Matching a target mean nearest-neighbour distance across crystals that contain nitrogen

This page follows a search among 15 crystals that contain nitrogen for a mean nearest-neighbour distance of 1.4773 Å, within 0.0300 Å. Each candidate gets its own rev-vdW-DF2 calculation in VASP.

The table lists the mean atomic mass of each candidate, which is already known.

```json
[
  {"candidate": "InB5P3N3 (P3m1)", "mean atomic mass (u)": 25},
  {"candidate": "B6PN5 (P-62m)", "mean atomic mass (u)": 14},
  {"candidate": "LaAgNCl (R3m)", "mean atomic mass (u)": 74},
  {"candidate": "YGa2BN4 (P3m1)", "mean atomic mass (u)": 37},
  {"candidate": "B3PN2 (Cmcm)", "mean atomic mass (u)": 15},
  {"candidate": "Al5BN6 (P-62m)", "mean atomic mass (u)": 19},
  {"candidate": "ScGa2BN4 (P-6m2)", "mean atomic mass (u)": 31},
  {"candidate": "AlB7N8 (Imm2)", "mean atomic mass (u)": 13},
  {"candidate": "In3B3PN5 (P3m1)", "mean atomic mass (u)": 40},
  {"candidate": "Ga4N (P-43m)", "mean atomic mass (u)": 59},
  {"candidate": "Ga2B2AsN3 (Pmm2)", "mean atomic mass (u)": 35},
  {"candidate": "Al3B3SbN5 (Amm2)", "mean atomic mass (u)": 25},
  {"candidate": "AlB2PN2 (P3m1)", "mean atomic mass (u)": 18},
  {"candidate": "HfMoN2 (P-3m1)", "mean atomic mass (u)": 76},
  {"candidate": "Sc2GaBN4 (Pmm2)", "mean atomic mass (u)": 28}
]
```

Earlier results for crystals that contain nitrogen show that those with a higher mean atomic mass mostly have a larger mean nearest-neighbour distance. We use this to guide the choice. First comes Ga4N, with a result of 2.0315 Å. This is too high, so we move to a crystal with a lower mean atomic mass: Al5BN6, with 19 u. It gives 1.6944 Å. We need a lower result, so we take AlB7N8, with a lower mean atomic mass of 13 u. The calculation gives 1.4790 Å. This is the crystal we look for, and no further candidates are needed.